**Selecting from indium-doped crystals that contain tellurium by substitution energy**

Using the unnamed code with rVV10, we screen 9 indium-doped crystals that contain tellurium one by one for a substitution energy of -0.32 eV within 0.06 eV.

From earlier calculations, the candidates have the following distances to the site's neighbours:

```
candidate    crystal structure                      defect  mean distance to neighbours (Å)
Pb2Bi2Te5                P-3m1  In-doped, cell of 36 atoms                            2.948
Sc2Ge2Te5                P-3m1  In-doped, cell of 36 atoms                            3.127
ZrMo3Te8                    Pm  In-doped, cell of 24 atoms                            3.097
TiTe2                CdI2 type  In-doped, cell of 27 atoms                            2.982
GeSb2Te4                   R3m  In-doped, cell of 28 atoms                            3.125
ZrSnTe4                  P-3m1  In-doped, cell of 24 atoms                            2.992
ScGe2SbTe5                P3m1  In-doped, cell of 36 atoms                            3.140
Ge3Bi2Te6                   Cm  In-doped, cell of 33 atoms                            3.025
SnSb2Te2Se2                R3m  In-doped, cell of 28 atoms                            2.816
```

For indium-doped crystals that contain tellurium, earlier results link a larger distance to the site's neighbours mostly to a lower substitution energy. This guides the selection.

In-doped Pb2Bi2Te5 is tried first, with a substitution energy of 0.20 eV. The result exceeds the target. Next is In-doped Ge3Bi2Te6, with a larger distance to the site's neighbours of 3.025 Å, which yields -0.34 eV. This is the crystal sought, found after two runs.